The question addressed here is which strain along [010] under uniaxial stress gives BaSb2 (P2_1/m) a density of 5.88 g/cm³, with a tolerance of 0.01 g/cm³. The answer is obtained from PET-MAD-S 1.6 calculations in UPET 0.3.1. Runs can be carried out at -3, -1.5, 0, +1.5 and +3 % only.

At 0 %, the starting point, the calculation returns 5.82 g/cm³.

At this stage the result is too low. It is known that stretching a crystal usually lowers its density. The search therefore moves to -1.5 %, where the calculated value is 5.85 g/cm³.

The straight line through the two latest results crosses the target at about -3.0 %. Accordingly, the next run is made at -3 %, the closest available setting. It gives 5.88 g/cm³.

The result matches the target within the tolerance, and the workflow stops after three runs.